## TiRu (CsCl type): strain along [001] under uniaxial stress required for a target Fermi velocity

Runs with PBE in VASP are used to locate the strain along [001] under uniaxial stress at which the Fermi velocity of TiRu (CsCl type) equals 6.281 ×10⁵ m/s, within 0.009 ×10⁵ m/s. Only the following settings are open for runs: 0, +1, +2 and +3 %.

The first calculation, at 0 %, yields 6.339 ×10⁵ m/s.

The starting setting was the end of the available range, and its value was too high. The search can move in one direction only. Next: +2 %, giving 6.221 ×10⁵ m/s.

A linear estimate gives about +1.0 %. Run at +1 %, nearest possible: 6.285 ×10⁵ m/s.

The target was 6.281 ×10⁵ m/s, and this result is within tolerance. Done.